## Target Young's modulus among crystals that contain iron

Using MACE-MPA-0 in MACE, we look through 10 crystals that contain iron one by one for a Young's modulus of 158.16 GPa, within 6.00 GPa.

From previous calculations, the volume per atom of each candidate is as follows.

```
candidate      structure  volume per atom (Å³)
FeNiRuSi6           Imm2                 13.75
FePd3             I4/mmm                 14.74
MnFePd3Pt3          P2/m                 15.07
FeCoB2            Pmn2_1                  7.72
ZnCr4FeS8          F-43m                 17.89
FeCo2Ni             Pmm2                 11.20
FeCo2Ni4Pt         P-4m2                 11.74
Fe5Ni               Cmmm                 11.80
TiFeTe      half-Heusler                 16.35
CrFeRh2             Pmmm                 13.23
```

Among crystals that contain iron, a larger volume per atom has mostly gone with a lower Young's modulus in earlier results. We use this to choose the next candidate. The search begins with FePd3, giving 175.13 GPa. The result is too high. Choosing a larger volume per atom, we take MnFePd3Pt3, whose volume per atom is 15.07 Å³, and get 209.59 GPa. With MnFePd3Pt3, the result moves further from the target rather than closer, so the volume per atom alone cannot guide the search. We keep going. Since the value is too high, a crystal with a larger volume per atom comes next. That is TiFeTe, at 16.35 Å³, and it yields 158.24 GPa. This is the crystal we were looking for, so the search ends here.